Question: at which biaxial strain in the (10-10) plane does the mean nearest-neighbour distance of TlFeO3 (R-3c) reach 2.0167 Å, within 0.0020 Å? Answered by calculations with PBE in VASP 6.6.1. The calculations can be done at -3, -2, -1 and 0 % and at no other settings.

At 0 % the first run gives 2.0329 Å.

Current value: too high. Since stretching a crystal usually moves its atoms apart, the next setting is -1 %. Result: 2.0180 Å.

The run at -1 % gives 2.0180 Å, which meets the target. Runs made: two runs.